## Finding the biaxial strain in the (0001) plane that gives ScAlGaInO6 (R3) a chosen strain normal to the plane

In this example we want to find the biaxial strain in the (0001) plane at which the strain normal to the plane of ScAlGaInO6 (R3) comes to −2.46 %, within 0.30 %. We answer this with calculations using PET-OMAD-S in UPET 0.3.1. Only -3, -1.5, +1.5 and +3 % are available as settings for the runs, and any answer must be chosen from among them.

At −3 %, the starting point of the search, the result is 2.69 %.

Since the result so far is too high and since a crystal that is stretched in a plane usually gets thinner across it, the sensible next step is −1.5 %. Running it gives 1.32 %.

A straight line through the last two runs reaches the target at about +2.6 %. The nearest setting available is +3 %, and it gives −2.38 %.

This is close enough to −2.46 % to count as a match, so no further runs are needed. In total we made three runs.